## Searching crystals that contain aluminium for a target band gap

We search 12 crystals that contain aluminium for a band gap of 0.89 eV, within 0.20 eV, calculating one candidate at a time with r2SCAN in GPAW. The geometries come from an earlier relaxation with PBE. The table below gives the known mean atomic mass of every candidate.

| candidate | structure | mean atomic mass (u) |
|---|---|---|
| K2ZrAl2O6 | R-3m | 29 |
| TaAlO4 | Pbcn | 45 |
| Al3GaB2N6 | P3m1 | 21 |
| Al5Hg | P2/m | 56 |
| TiAl2PbO6 | R32 | 41 |
| Al2CuAgS4 | I-4 | 44 |
| Al5InWO12 | P1 | 33 |
| Mn3Al | Fm-3m | 48 |
| Al2GaAsN2 | P3m1 | 38 |
| ScAlGaBN4 | Aem2 | 26 |
| AlGa5As6 | P3m1 | 69 |
| SrAlInS4 | Ama2 | 51 |

Previous work on crystals that contain aluminium shows that their mean atomic masses and band gaps mostly move in opposite directions, which guides the selection. First comes ScAlGaBN4, whose band gap is 3.25 eV. The result is above the target. We turn to TaAlO4, whose mean atomic mass is higher at 45 u, and obtain 3.78 eV. The result for TaAlO4 moved away from the target, against the rule of thumb. So the mean atomic mass is not all that counts, and the search continues. To lower the result, we choose AlGa5As6, whose mean atomic mass of 69 u is higher. The calculation gives 0.81 eV. This result lies within the tolerance, which identifies the crystal being searched for.